# Crystals of three elements screened by mean nearest-neighbour distance

The target was a mean nearest-neighbour distance of 2.2739 Å, within 0.0200 Å, among 9 crystals of three elements. Each candidate was calculated separately with LDA in Quantum ESPRESSO.

The table below gave the known mean atomic mass of each candidate.

```
candidate              mean atomic mass (u)
ZrPtGe (half-Heusler)                   120
Li2ScTa (Pmm2)                           60
In4SbP3 (P-43m)                          84
TaAlO4 (P-4m2)                           45
ZrHfSi2 (Pmmm)                           81
TaAlRu2 (Heusler)                       103
SnPbTe2 (P4/mmm)                        145
AgAuSn2 (Imm2)                          136
SrAg2Si2 (I4/mmm)                        72
```

Earlier results for crystals of three elements had shown that those with a higher mean atomic mass mostly had a larger mean nearest-neighbour distance. This guided the choice of candidates. The search started with SnPbTe2, for which the result was 3.1480 Å. The result exceeded the target, and Li2ScTa, whose mean atomic mass was 60 u, was chosen for its lower mean atomic mass. It gave 2.7007 Å. The value lay above the target. TaAlO4, with a lower mean atomic mass of 45 u, was calculated next and gave 1.8993 Å. The search was stopped at this point. Judged by the results and by the rule behind the search, the crystal sought should have had a mean atomic mass from 45 u to 60 u. None of the untried candidates lay within these bounds. The closest value recorded, 1.8993 Å, belonged to TaAlO4.